# Tuning CoNi2Si6 (Immm) to a wanted Young's modulus by varying the share of Si replaced by Ge

At what share of Si replaced by Ge does CoNi2Si6 (Immm) reach a Young's modulus of 113.9 GPa, to within 2.0 GPa? Calculations with MACE-MPA-0 in MACE can settle this. The choice is limited to 33.3, 50, 83.3 and 100 %, so any answer has to be one of those.

The run at 50 % is the starting point, and it yields 118.0 GPa. Too high, but a single run doesn't show the trend. A second run at 83.3 % gives 110.0 GPa. Neither 50 % nor 83.3 % is within the tolerance, although the target of 113.9 GPa sits between their results and no setting lies between them. The closest result belongs to 83.3 %: 110.0 GPa. A linear estimate places the target at about 67 %.